Screening of films that contain indium by electron affinity

Which of 12 films that contain indium has an electron affinity of 3.56 eV, within 0.05 eV? The electron affinity is calculated with HSE06@PBE in GPAW 26.7.0, one candidate at a time. Geometries: relaxed earlier with r2SCAN.

From earlier calculations, the band gap is available for every candidate. These values are tabulated below.

```
candidate        crystal structure    film  band gap (eV)
AgInTe2(110)                 I-42d   9.1 Å           1.77
InP(11-20)                wurtzite  10.4 Å           1.92
AlInTl2Se4(100)              I-42m   4.0 Å           1.67
YGaIn2N4(010)                   Cm   7.1 Å           1.87
LuInO3(0001)                   R-3   9.8 Å           3.68
Al2InSb3(11-20)               P3m1   8.9 Å           1.36
Ga4InP5(010)                    Cm   5.8 Å           1.13
InI(010)                      Cmcm  18.6 Å           1.92
GaInP2(11-20)                 P3m1   4.0 Å           2.60
InTlTe2(101)                I4/mcm  10.9 Å           1.36
LiInO2(110)               I4_1/amd   9.2 Å           3.05
AlIn2Sb3(010)                 Imm2  13.6 Å           1.30
```

Earlier results for films that contain indium show that those with a larger band gap mostly have a smaller electron affinity. This trend, which holds for films that contain indium, was used to guide the choice.

AgInTe2(110) is calculated first: 3.89 eV. To bring the value down, InP(11-20) is calculated (band gap 1.92 eV, larger): 3.78 eV. Too high. Next is LiInO2(110), whose band gap is larger (3.05 eV). Result: 3.56 eV. With this result the search ends, since this crystal is the one being looked for.